Using PBEsol in the unnamed code, we calculate the lattice parameter a of SrCa (CsCl type) at several values of the share of Sr replaced by La until it reaches 4.2775 Å, within 0.0100 Å. Calculations are available only at 0, 25, 50, 75 and 100 %, so the answer has to be chosen from among these settings.

The first run, at 25 %, gives 4.4131 Å. Since the result is too high and a single point gives no direction, a second run at 75 % is needed. It yields 4.2764 Å. The result agrees with 4.2775 Å to within the tolerance, and no further runs are needed. By interpolation between the runs, the exact target of 4.2775 Å corresponds to about 74.6 %.